A crystal with the wanted surface energy among films that contain tin

Among 11 films that contain tin, I'm looking for one whose surface energy comes to 0.869 J/m², within 0.030 J/m². Method: PET-MAD-S 1.6 in UPET, one candidate per run. Earlier calculations give the mean nearest-neighbour distance of every candidate, listed below.

| candidate | crystal structure | film | mean nearest-neighbour distance (Å) |
|---|---|---|---|
| Mg2SiSnN4(100) | I-4 | 9.5 Å | 1.86 |
| PtSn4(001) | Ccce | 9.6 Å | 2.68 |
| GeSn4C3(11-20) | R3m | 3.8 Å | 2.14 |
| Ge2Sn3C(11-20) | P3m1 | 8.3 Å | 2.40 |
| Au9HgSn2(100) | C2 | 13.2 Å | 2.81 |
| Ge2SnTe2S(010) | Cm | 4.2 Å | 2.59 |
| Si2Ge3Sn2C(010) | Cm | 3.9 Å | 2.21 |
| SnSb(100) | P4/mmm | 12.4 Å | 2.91 |
| SnPbTeSe(11-20) | R3m | 8.9 Å | 2.85 |
| SnPbO2(110) | Imma | 7.9 Å | 2.16 |
| Mg6SiSn2(001) | Immm | 21.0 Å | 2.80 |

Among films that contain tin, a larger mean nearest-neighbour distance has mostly gone with a lower surface energy in earlier results, so the search uses that as a guide.

Candidate 1 is Ge2SnTe2S(010), with a surface energy of 0.222 J/m².

That's too low, so next is a crystal with a smaller mean nearest-neighbour distance: Ge2Sn3C(11-20), at 2.40 Å. It gives 0.651 J/m².

A linear estimate from the two most recent results suggests a mean nearest-neighbour distance of approximately 2.30 Å. The nearest remaining candidate is Si2Ge3Sn2C(010), with 2.21 Å, which yields 0.571 J/m².

Against the rule of thumb, Si2Ge3Sn2C(010) moved away from the target. Mean nearest-neighbour distance is a guide, not the whole story. Being below the target, this result leads us to GeSn4C3(11-20), which has a smaller mean nearest-neighbour distance of 2.14 Å. The calculation returns 0.885 J/m².

So this crystal is the one, and no further candidates need checking.